To find which of 14 crystals that contain indium reaches a band gap of 6.24 eV within 0.07 eV, we ran HSE12s calculations in VASP, one candidate at a time. Structure relaxation had been done in advance, with r2SCAN.

The mean atomic mass was already known for every candidate and is listed below.

| candidate | structure | mean atomic mass (u) |
|---|---|---|
| InSb | Cmcm | 118.3 |
| In3Tl5Te4 | P3m1 | 156.4 |
| Ga2In2Sb3As | R3m | 101.2 |
| La2AlInO6 | R-3 | 51.6 |
| InSb | wurtzite | 118.3 |
| InCuSe2 | P-4m2 | 84.1 |
| GaInAsN | Pmc2_1 | 68.4 |
| InSb | zinc blende | 118.3 |
| In2Te | CdI2 type | 119.1 |
| InSb | C2/m | 118.3 |
| CuInS2 | P-4m2 | 60.6 |
| In4Cu2AsPSe4 | C222 | 84.0 |
| ZnIn4P4S | R3m | 68.1 |
| GaInN2 | Cm | 53.1 |

Among crystals that contain indium, a higher mean atomic mass had mostly gone with a smaller band gap in earlier results, and we chose candidates accordingly. First calculated was InSb (zinc blende), with a band gap of 0.35 eV. The result fell short of the target, so we went to La2AlInO6, whose mean atomic mass of 51.6 u is lower. It gave 6.21 eV. That matched the target of 6.24 eV, and no further crystals were checked.